# Search for the thickness of a film with (010) faces that gives Mg2ZnHgSe4 (Cm) a target minimum direct gap

The question is at which thickness of a film with (010) faces the minimum direct gap of Mg2ZnHgSe4 (Cm) reaches 1.67 eV, within 0.03 eV. Calculations with PBEsol in VASP 6.6.1 answer it. The set of accessible settings is limited to 4.2, 6.3, 8.4 and 10.5 Å.

The first setting is 8.4 Å. It yields 1.81 eV. The result lies above the target. The direction of change is not yet known. A second run follows at 6.3 Å. It gives 1.98 eV. The direction was wrong. A run at 10.5 Å follows on the other side and gives 1.66 eV. This matches the target of 1.67 eV closely enough. The search ends.